We look among 13 crystals that contain tantalum for a formation energy of -1.30 eV/atom within 0.10 eV/atom, calculating one candidate after another with PBEsol in VASP 6.6.1.

Each candidate's mean atomic mass is known beforehand and given below.

```
candidate,structure,mean atomic mass (u)
Ta5Ge3,I4/mcm,140.3
Ta2Nb3VN6,P3m1,64.6
Ba5Ta2Nb2O15,P-3m1,61.4
TiTa2Ru3,P4/mmm,118.8
Ta3SbSe16I2,F222,99.2
ZrTa8AlC6,P-6m2,102.4
TaRu,CsCl type,141.0
TaCrN2,R-3m,65.2
TaV,P-3m1,115.9
RbNaTa2O6,Amm2,56.6
TiTaO4,Pnc2,48.8
TaSbO5,I4mm,54.7
TaNbO5,Pmm2,50.6
```

Among crystals that contain tantalum, a higher mean atomic mass has mostly gone with a higher formation energy in earlier results, and the choice follows this. TaRu comes first and yields -0.24 eV/atom. To come down, the search turns to a lower mean atomic mass: TaV (mean atomic mass 115.9 u) yields 0.36 eV/atom. Against the rule of thumb, TaV lands further from the target. Mean atomic mass alone does not decide, and the search goes on. To come down, the search turns to a lower mean atomic mass: TaCrN2 (mean atomic mass 65.2 u) yields -0.83 eV/atom. Above the target, so a lower mean atomic mass is needed: TaNbO5, at 50.6 u, gives -2.83 eV/atom. Linear estimate from the last two results: mean atomic mass about 61.8 u. Closest remaining: Ba5Ta2Nb2O15 at 61.4 u, result -3.08 eV/atom. The result for Ba5Ta2Nb2O15 moved away from the target, against the rule of thumb, so mean atomic mass is not all that counts. The search continues. Since the result is too low, the next candidate has a higher mean atomic mass. Ta2Nb3VN6, with 64.6 u, gives -1.35 eV/atom. This is the crystal sought. The search took six runs.